## Search over shear strain between [001] and [010] for a given band gap of Si7Ge3 (Cm)

This search varies the shear strain between [001] and [010] for Si7Ge3 (Cm). The target band gap is 0.23 eV, within 0.02 eV. Each run is a calculation with PBE in GPAW. The structures used here come from a relaxation with LDA. That step came first. Calculations can be done at 0, +1.5, +3 and +4.5 % and at no other setting.

Start at +1.5 %. The run gives 0.49 eV.

The result lies above the target. A second run at +4.5 % is needed to find the direction. It gives 0.22 eV.

This lies within the tolerance. The search is complete after two runs.